The aim is to find which of 10 crystals that contain lead has a shear modulus of 20 GPa, within 2 GPa. The shear modulus is calculated for one candidate at a time with SevenNet-l3i5 in SevenNet.

Values of the formation energy from earlier calculations are available for the candidates and are summarised below.

```
candidate           formation energy (eV/atom)
SrZrSnPbO6 (Pm)                          -2.30
La2HfPbO6 (R-3)                          -2.94
SiSnPb2O8 (P2)                           -1.39
PbSbAsO6 (P-31c)                         -1.34
Li4In2SnPb (R-3m)                        -0.30
CaTi2PbO6 (Pmm2)                         -2.72
BaSrPb2O6 (P4/mmm)                       -1.65
SnPb4Se5 (I4/mmm)                        -0.54
CdPtPb (P4/nmm)                          -0.20
Sc2Zn4CoPb4 (Pmm2)                       -0.11
```

Among crystals that contain lead, a higher formation energy has mostly gone together with a lower shear modulus in earlier results, and the choice was made accordingly.

The search begins with BaSrPb2O6, which gives 56 GPa.

Because the result is too high, Sc2Zn4CoPb4 is calculated next, as its formation energy of -0.11 eV/atom is higher. It gives 15 GPa.

A straight line through the last two results puts the target at a formation energy of about -0.30 eV/atom. Of the crystals left, Li4In2SnPb comes nearest, at -0.30 eV/atom, and gives 9 GPa.

The rule of thumb fails for Li4In2SnPb, whose result is further from the target. So the formation energy is not the only relevant quantity. Because the result is too low, SnPb4Se5 is calculated next, as its formation energy of -0.54 eV/atom is lower. It gives 21 GPa.

The search ends here, as this crystal fits the target. In total, four runs were made.